I search 11 crystals that contain tellurium for a net spin moment per atom of 1.0 μB ± 0.1 μB, calculating one candidate after another with r2SCAN+rVV10 in VASP. The crystal structures were relaxed beforehand with rev-vdW-DF2.

I start from the densities of states near the Fermi level of the candidates, which earlier calculations provide:

| candidate | structure | DOS within 0.2 eV of the Fermi level (states/eV per atom) |
|---|---|---|
| VReTe2Se2 | P-6m2 | 0.408 |
| Mo2GePbTe6 | R3 | 0.419 |
| Re2Te3Se | P3m1 | 0.461 |
| TiPtTe2Se2 | P-3m1 | 0.476 |
| VMoTe2Se2 | P-6m2 | 0.078 |
| VPtTe2Se2 | P2/m | 0.487 |
| FeNiTeSe | Pmm2 | 0.961 |
| FeTe | P4/nmm | 0.572 |
| VGe2SbTe5 | P3m1 | 0.393 |
| VPtTe4 | P2/m | 0.438 |
| MnFeTeSe | Pmm2 | 0.546 |

For crystals that contain tellurium, earlier results show density of states near the Fermi level and net spin moment per atom mostly rising together: a higher density of states near the Fermi level usually means a larger net spin moment per atom. I pick candidates accordingly. The first candidate is Mo2GePbTe6, and its net spin moment per atom comes out as 0.4 μB. Below the target, so the next candidate should have a higher density of states near the Fermi level. FeTe, at 0.572 states/eV per atom, gives 1.2 μB. A straight line through the last two results puts the target at a density of states near the Fermi level of about 0.534 states/eV per atom. Of those left, MnFeTeSe comes nearest (0.546 states/eV per atom), and it gives 1.1 μB. It matches the target of 1.0 μB, and I stop after three runs.